I look for the biaxial strain in the (0001) plane at which the mean nearest-neighbour distance of GeBi3SbTe7 (P3m1) comes to 3.102 Å, within 0.001 Å, using rVV10 in the unnamed plane-wave code. I can give results for -2.25, -1.5, -0.75 and 0 % only, since these are the settings at which runs are possible.

Starting at 0 %, I get 3.111 Å. The value so far is too high. Since stretching a crystal usually moves its atoms apart, I moved to -1.5 %, which gave 3.094 Å. A straight line through the last two runs reaches the target at about -0.79 %. The nearest available setting is -0.75 %, which gives 3.102 Å. This is within the tolerance, so I stopped after three runs.